Using PET-OMat-S in UPET, we calculate the Debye temperature of 12 crystals that contain silicon one at a time until one comes to 358 K, within 20 K.

From earlier calculations, the candidates have these values of mean nearest-neighbour distance:

| candidate | structure | mean nearest-neighbour distance (Å) |
|---|---|---|
| TaW3Si7Ge | Cm | 2.6343 |
| HfCoPtSi2 | Cmme | 2.4121 |
| Si3GeSn2 | Imm2 | 2.5241 |
| Si5Ge5Pb2 | P3m1 | 2.4572 |
| NaLiSi4N6 | Cm | 1.8054 |
| TiSiS4 | I4_1/amd | 2.1959 |
| Al8SiCS2N4 | Amm2 | 2.0231 |
| Si4Ge4SnC | R3m | 2.2975 |
| Pd4Si3Ge | Cmc2_1 | 2.4687 |
| YZnSiN3 | Cc | 1.8747 |
| Ti3NbSi4Ge4 | C2 | 2.5689 |
| SiPb3 | P6_3mc | 2.7971 |

Earlier results for crystals that contain silicon show that those with a larger mean nearest-neighbour distance mostly have a lower Debye temperature. This guides the choice of the next candidate.

The search begins with Al8SiCS2N4, which gives 684 K. Too high. The next candidate, Pd4Si3Ge, has a larger mean nearest-neighbour distance (2.4687 Å) and gives 331 K. A linear estimate based on the last two results suggests a mean nearest-neighbour distance of about 2.4346 Å. We therefore calculate HfCoPtSi2, whose mean nearest-neighbour distance of 2.4121 Å is the nearest remaining, and find 364 K. Since the result lies within the tolerance, this is the crystal sought and no further candidates need checking.